Goal: find, among 12 crystals of 5 elements, a crystal whose effective hole mass is 0.469 mₑ give or take 0.080 mₑ. Method: mBJ, code: VASP, one crystal per run. The atomic positions and cell shapes used here were obtained earlier with r2SCAN. The following table collects the band gap of the candidates from earlier calculations.

| candidate | band gap (eV) |
|---|---|
| Al2Ga2SbAs2P (Aem2) | 1.432 |
| Sr3ZrHfTiO9 (Amm2) | 3.586 |
| MgAg2HgAs2S6 (P1) | 2.161 |
| Mg2GeSnAs2P2 (C2) | 1.907 |
| YTaNbAlO8 (P2) | 4.246 |
| CaZrTiPbO6 (I-4) | 3.107 |
| Zn3Cd5Te2Se2S4 (Cm) | 1.536 |
| Sc3Al3GaBN8 (Pm) | 3.304 |
| HfSiGe2Sn4O16 (Fmmm) | 3.014 |
| YTaNbInO8 (P2) | 4.500 |
| Mg2GeSnAsP3 (P1) | 2.124 |
| MgHfCdGeO6 (R3) | 5.050 |

A useful guide for crystals of 5 elements: in earlier results, a larger band gap mostly came with a larger effective hole mass. We choose candidates with this in mind.

Our first calculation is for Sc3Al3GaBN8: 1.628 mₑ.

Too high. The next candidate is Zn3Cd5Te2Se2S4, with a smaller band gap of 1.536 eV, and it gives 0.460 mₑ.

That is close enough to 0.469 mₑ, and this crystal is the one we were after.